# Finding a crystal with a target density of states near the Fermi level among films with (010) faces that contain germanium

We search 14 films with (010) faces that contain germanium for a density of states near the Fermi level of 1.040 states/eV per atom, within 0.030 states/eV per atom, and calculate the density of states near the Fermi level for one candidate at a time with PBE in GPAW 26.7.0. Earlier calculations supply the mean nearest-neighbour distance for all candidates, and I list them here.

```
candidate	crystal structure	film	mean nearest-neighbour distance (Å)
PtIrGe2(010)	Pmc2_1	12.6 Å	2.4674
Ti2Pt2Si3Ge(010)	–	9 Å, Ge at the surface	2.4426
ZnGa4PtGe4(010)	–	12 Å, Ge at the surface	2.6185
Si3Ge5C2(010)	Cm	5.5 Å	2.0896
W2MoSi3Ge3(010)	Cm	7.0 Å	2.5627
ZrTiGe2(010)	Amm2	3.9 Å	2.6877
TiTaGe2(010)	Amm2	4.5 Å	2.6160
VGeO4(010)	Cmmm	12.9 Å	1.8713
MoGeO4(010)	Cmmm	6.7 Å	1.8895
TiGe2(010)	Fddd	13.0 Å	2.6263
MoGe2(010)	Pnma	3.5 Å	2.5400
CoNiGe2(010)	Pmc2_1	11.9 Å	2.3300
W3Si4Ge2(010)	Fmm2	13.9 Å	2.5703
PtIrSiGe(010)	P2_1/m	3.7 Å	2.3782
```

For films with (010) faces that contain germanium, earlier results link a larger mean nearest-neighbour distance to a higher density of states near the Fermi level in most cases, and this guides the choice.

Our first calculation treats CoNiGe2(010) and gives a density of states near the Fermi level of 0.394 states/eV per atom.

The value falls short of the target. We therefore try ZrTiGe2(010), which has a larger mean nearest-neighbour distance of 2.6877 Å, and obtain 1.257 states/eV per atom.

The last two results suggest, by a straight line, a mean nearest-neighbour distance of about 2.5978 Å for the target. Among the candidates left, TiTaGe2(010) (2.6160 Å) is nearest, and its result is 1.054 states/eV per atom.

That is close enough to 1.040 states/eV per atom, and the search ends with this crystal.